Here I try to find, out of 9 crystals that contain boron, one whose minimum direct gap is 4.56 eV within 0.07 eV. Each candidate is calculated separately with optB88-vdW in SIESTA. Before these calculations, the structures were relaxed with rev-vdW-DF2. The mean atomic mass of each candidate is already known and is listed below.

```
candidate  structure  mean atomic mass (u)
AlB2N3      P6_3/mmc                 15.10
InB7N8          Cmm2                 18.91
Al3B5N8           C2                 15.44
Ga2InBN4        P3m1                 40.14
ScGa2BN4        P3m1                 31.41
AlBN2           Amm2                 16.45
YGa2BN4         P3m1                 36.90
Al2GaBN4        Pmm2                 23.82
BN              Fmm2                 12.41
```

I chose candidates with this in mind: among crystals that contain boron, earlier results show that the minimum direct gap is mostly smaller where the mean atomic mass is higher.

For AlB2N3, the first candidate, I get 2.32 eV. Since the value is below the target, I choose BN, whose mean atomic mass is lower at 12.41 u. Its result is 4.52 eV. It matches the target of 4.56 eV, so the search ends with this crystal.